# Band gap of Mg6ZnO7 (R-3m) as a function of biaxial strain in the (0001) plane

This entry determines the biaxial strain in the (0001) plane at which Mg6ZnO7 (R-3m) attains a band gap of 3.409 eV, within a tolerance of 0.010 eV. The calculations use PBE and were run in VASP 6.6.1. Calculations can be performed only at the following settings: -1.2, 0, +1.2 and +2.4 %.

A first calculation at 0 % yields 3.329 eV.

Being too low, this value calls for a second run, since the direction of change cannot be inferred from one result. At +2.4 % the value is 3.150 eV.

A straight line through the last two runs reaches the target at about -1.1 %. The nearest available setting is -1.2 %, which gives 3.407 eV.

This value lies within the tolerance, so no further runs are needed.